Which pressure gives the wanted lattice parameter a for Ti2GeC (P6_3/mmc)

This search looks for the pressure that gives Ti2GeC (P6_3/mmc) a lattice parameter a of 3.031 Å. The tolerance is 0.003 Å. Each run uses r2SCAN in the unnamed code. Only 0, 3, 6, 9 and 12 GPa can be used. Other settings are not available for runs.

At 0 GPa, the first calculation gives 3.084 Å. The value so far is too high. It is known that pressure usually shortens the lattice parameters. The next setting is therefore 3 GPa. It gives 3.066 Å. The last two runs define a straight line. It meets the target near 8.8 GPa. The run is made at 9 GPa, the nearest setting, and gives 3.032 Å. The result meets the target of 3.031 Å within the tolerance. The search stops after three runs.